Tuning the density of LiCdH2 (P4/mmm) by pressure

The aim is to find the pressure that brings the density of LiCdH2 (P4/mmm) to 4.548 g/cm³, within 0.040 g/cm³. Each run is a vdW-DF-cx calculation in SIESTA. For reference, the available settings are 0, 2.5, 5 and 10 GPa, and no others.

We begin at 10 GPa, which gives 5.070 g/cm³. It is known that pressure raises the density. With the current value too high, the next setting to try is 2.5 GPa, which yields 4.575 g/cm³. The result meets the target within the tolerance, which ends the search after two runs.